**The biaxial strain in the (001) plane at which Si3Sn (P-4m2) attains a prescribed minimum direct gap**

We search for the biaxial strain in the (001) plane that gives Si3Sn (P-4m2) a minimum direct gap of 1.866 eV within 0.010 eV. The minimum direct gap is calculated with PBE0 in PySCF. Before these calculations, the structures were relaxed with PBE. Only the settings -3, -1.5, 0, +1.5 and +3 % are available for calculation.

Run 1 is at 0 % and gives 1.841 eV. The result is below the target. A second run at +1.5 % is needed to find the direction. It gives 1.819 eV. Drawing a straight line through the last two runs gives about -1.7 %. At -1.5 %, the nearest available setting, the result is 1.865 eV. The target is met within the tolerance. The search ends with this run.